## A wanted band gap among crystals that contain fluorine

Target: a band gap of 4.528 eV, tolerance 0.400 eV, among 10 crystals that contain fluorine. The calculations use GLLB-SC in GPAW and treat one candidate at a time. These calculations use structures relaxed earlier with LDA.

Already known for each candidate is the mean atomic mass, listed here:

| candidate | structure | mean atomic mass (u) |
|---|---|---|
| CsTlF3 | Fm-3m | 79 |
| MgF2 | rutile | 21 |
| Y2BrNF2 | P-6m2 | 52 |
| Cs2HfF6 | P-3m1 | 62 |
| CsPbBr2F | P4/mmm | 104 |
| PbClF | half-Heusler | 87 |
| Sr2CaF6 | P-3m1 | 37 |
| K2SiF6 | Fm-3m | 24 |
| Cs2HgF4 | I4/mmm | 77 |
| CdF2 | fluorite | 50 |

In crystals that contain fluorine, a higher mean atomic mass usually comes with a smaller band gap, according to earlier results. The search relies on this.

For CsPbBr2F, the first candidate, the calculation gives 3.022 eV.

The value is too low. Next comes CsTlF3, with a lower mean atomic mass of 79 u, and it gives 2.857 eV.

Contrary to the guide, the result for CsTlF3 drifts from the target. The mean atomic mass is only part of the picture. Since the value is too low, we choose Cs2HfF6, whose mean atomic mass is lower at 62 u. Its result is 12.085 eV.

The linear estimate from the last two results is a mean atomic mass of about 76 u. The nearest remaining candidate is Cs2HgF4, at 77 u, which gives 4.322 eV.

That is within the tolerance, so this crystal is the one sought. The search stops here.